We search 11 crystals that contain calcium for one with a maximum zone-centre phonon frequency without LO shift of 337.45 cm⁻¹ to within 20.00 cm⁻¹, running PBE calculations in Quantum ESPRESSO one candidate at a time.

Earlier work has given us the volume per atom for all candidates, shown in the following table.

| candidate | volume per atom (Å³) |
|---|---|
| CaSnB2O6 (R-3) | 11.33 |
| Ca3PbF8 (Pm-3m) | 14.95 |
| CaPb3 (Cu3Au type) | 30.51 |
| RbKCa2F6 (Fm-3m) | 18.13 |
| CaF2 (Pmc2_1) | 14.65 |
| CaCl2 (Pnnm) | 28.98 |
| CaO (rock salt) | 14.09 |
| CaLiInF6 (P-31c) | 13.85 |
| SrCaZr2O6 (P4/mmm) | 14.34 |
| CaAg2IN (P4/mmm) | 20.79 |
| CaBe2CS (P3m1) | 12.91 |

Earlier results give us a hint for crystals that contain calcium. Those whose volume per atom is larger mostly have a maximum zone-centre phonon frequency without LO shift that is lower, so we pick candidates with that in mind.

Our first calculation is for CaSnB2O6, and it gives a maximum zone-centre phonon frequency without LO shift of 1199.59 cm⁻¹. That is too high, so the next candidate should have a larger volume per atom: CaCl2, with 28.98 Å³. It gives 238.53 cm⁻¹. Since the result is below the target, we pick a crystal with a smaller volume per atom, namely CaAg2IN (20.79 Å³). It gives 380.02 cm⁻¹. This search ends without a hit. The guiding rule, together with the three runs made, suggests a volume per atom somewhere from 20.79 Å³ to 28.98 Å³, yet every candidate left to try sits outside that range. The nearest value came from CaAg2IN, at 380.02 cm⁻¹.